Biaxial strain in the (001) plane as a control parameter for the band gap of GeO2 (rutile)

For GeO2 (rutile), the biaxial strain in the (001) plane is varied until the band gap comes within 0.020 eV of 3.404 eV, with each setting calculated in VASP at the mBJ level. The crystal structures used here had been relaxed beforehand with PBEsol. Runs are possible at the following settings only: -1.6, -0.8, 0, +0.8 and +1.6 %.

The search is started at 0 %, where 3.476 eV is found.

The value obtained so far lies above the target. To determine the direction in which to proceed, a run at +1.6 % is added, and 3.341 eV is obtained.

A linear estimate places the target at about +0.85 %. Since +0.8 % is the nearest setting available, the next run is made there, with a result of 3.403 eV.

Since 3.403 eV, obtained at +0.8 %, is within the accepted tolerance, +0.8 % is taken as the result of the search.